Using SevenNet 0.13.0 with SevenNet-l3i5, we look for the pressure at which the lattice parameter a of SrRuO3 (I4/mcm) comes to 5.5292 Å, to within 0.0030 Å. Runs are possible only at 0, 1.5, 3 and 4.5 GPa.

At 4.5 GPa, the first run gives 5.5036 Å. Next is 3 GPa, chosen because pressure usually shortens the lattice parameters and the value so far is too low. It gives 5.5284 Å. The target of 5.5292 Å is met within the tolerance, and the search is complete after two runs.